### Screening of lead-doped crystals that contain gallium for a given change in volume per atom

We screen 11 lead-doped crystals that contain gallium for a change in volume per atom of 1.521 %, with a tolerance of 0.200 %. Each calculation uses PBE in GPAW 26.7.0 and treats a single candidate.

Previous calculations provide the distance to the site's neighbours for all candidates. The table below collects them.

| candidate | crystal structure | defect | mean distance to neighbours (Å) |
|---|---|---|---|
| AlGa | Aem2 | Pb-doped, cell of 32 atoms | 3.231 |
| Ga2SbAs | P-4m2 | Pb-doped, cell of 32 atoms | 2.849 |
| Nb3Ga | Pm-3n | Pb-doped, cell of 32 atoms | 2.997 |
| GaInS3 | R3c | Pb-doped, cell of 30 atoms | 2.800 |
| GaAlAs2 | Cm | Pb-doped, cell of 24 atoms | 2.751 |
| Ga2In2SeS3 | Pm | Pb-doped, cell of 32 atoms | 2.787 |
| GaNi | CsCl type | Pb-doped, cell of 32 atoms | 2.672 |
| GaInCu2S4 | I-4 | Pb-doped, cell of 32 atoms | 2.788 |
| Ga2Pt | I4/mmm | Pb-doped, −0.8% biaxial strain in the (001) plane, cell of 24 atoms | 2.744 |
| LiGaS2 | R3m | Pb-doped, cell of 28 atoms | 2.781 |
| AlGa2InSb4 | Pm | Pb-doped, cell of 32 atoms | 2.951 |

Previous results on lead-doped crystals that contain gallium indicate that the change in volume per atom is mostly smaller where the distance to the site's neighbours is larger. The search relies on this trend. Our first candidate, Pb-doped AlGa, yields 0.459 %. Since the value is below the target, we try Pb-doped Nb3Ga, with a smaller distance to the site's neighbours of 2.997 Å. This gives 1.559 %. With this result inside the tolerance, the search identifies this crystal and stops.